Finding the pressure at which BaAl4 (I4/mmm) reaches a chosen maximum zone-centre phonon frequency without LO shift

At what pressure does the maximum zone-centre phonon frequency without LO shift of BaAl4 (I4/mmm) come to 358.0 cm⁻¹, within 2.0 cm⁻¹? Calculations with PBEsol in GPAW will settle this. It is worth stating the constraint explicitly: the only settings available for runs are 0, 2, 4 and 6 GPa.

The first calculation is done at 0 GPa. It gives 340.4 cm⁻¹. The first run used a setting at one end of the available range, and its value came out too low. Only settings on one side remain, so the next run uses 2 GPa. It gives 358.3 cm⁻¹. That lies within the tolerance of the target, so the search ends here.